Using PBEsol in GPAW 26.7.0, we search for the thickness of a film with (11-20) faces at which MgBeO2 (P3m1) has an electron affinity of 2.248 eV, to within 0.020 eV. The calculations start from structures previously relaxed with PBE. Calculations are available only at 4.5, 6.1, 7.6 and 9.1 Å.

We begin at 9.1 Å, which gives 1.916 eV. Starting from an extreme setting, the first run fell short of the target. With one side of the range excluded, 6.1 Å was chosen next and gave 2.187 eV. The direction was correct but the step too small. The run at 4.5 Å, beyond the last one, yields 2.251 eV. The target of 2.248 eV is thus met within the tolerance, and the search stops here.